The task is to find the share of Sc replaced by In at which ScN (rock salt) has a Young's modulus of 271.84 GPa. A deviation of 5.00 GPa is allowed. Each run is a calculation with r2SCAN, done in VASP. Calculations are available only at 0, 25, 50, 75 and 100 %.

The first setting is 0 %. The value there is 400.05 GPa. The first run used a setting at one end of the range, and its value is too high. Only settings on one side remain. The next run uses 50 %. It gives 312.36 GPa. By a linear estimate, the target is reached at about 73 %. We take 75 %, the nearest setting. The run gives 285.81 GPa. Right direction, not far enough. Next is 100 %, which gives 274.35 GPa. This is within the tolerance, so the search ends.